Among 15 crystals of space group P2/m, one with a formation energy of −2.186 eV/atom, within 0.100 eV/atom, is sought. Calculations use PBE in SIESTA, for one candidate at a time. Earlier calculations give the volume per atom of each candidate. The table lists these values.

```json
[
  {"candidate": "TiV3O8", "volume per atom (Å³)": 10.192},
  {"candidate": "NaNbCrS4", "volume per atom (Å³)": 20.734},
  {"candidate": "Fe2NiPt", "volume per atom (Å³)": 12.836},
  {"candidate": "ZrCrMo2", "volume per atom (Å³)": 16.169},
  {"candidate": "Co2PtPbO4", "volume per atom (Å³)": 11.934},
  {"candidate": "AlAgPt2W12", "volume per atom (Å³)": 16.048},
  {"candidate": "HfTiNbWN4", "volume per atom (Å³)": 10.675},
  {"candidate": "NbVW2", "volume per atom (Å³)": 16.002},
  {"candidate": "NiAu3Sn4", "volume per atom (Å³)": 22.322},
  {"candidate": "Hf3Nb3CN5", "volume per atom (Å³)": 11.482},
  {"candidate": "IrRu2WO8", "volume per atom (Å³)": 11.023},
  {"candidate": "PtIr3", "volume per atom (Å³)": 15.122},
  {"candidate": "BaNiPdAs2", "volume per atom (Å³)": 21.439},
  {"candidate": "Ag3Pt", "volume per atom (Å³)": 17.362},
  {"candidate": "Nb12AlAgPt2", "volume per atom (Å³)": 17.648}
]
```

Among crystals of space group P2/m, earlier results link a larger volume per atom to a higher formation energy in most cases. This guides the search.

The search begins with Fe2NiPt, which gives a formation energy of −0.091 eV/atom.

This is too high. So a crystal with a smaller volume per atom is next: TiV3O8, with a volume per atom of 10.192 Å³. It gives −2.572 eV/atom.

A straight line through the last two results puts the target at a volume per atom of about 10.603 Å³. Of the crystals left, HfTiNbWN4 comes nearest, with 10.675 Å³. It gives −1.304 eV/atom.

The search aimed at −2.186 eV/atom. From the results and the guiding rule, the volume per atom of the wanted crystal should fall between 10.192 Å³ and 10.675 Å³. No untried candidate lies there. The value for TiV3O8, −2.572 eV/atom, came closest. The search therefore ended without a result.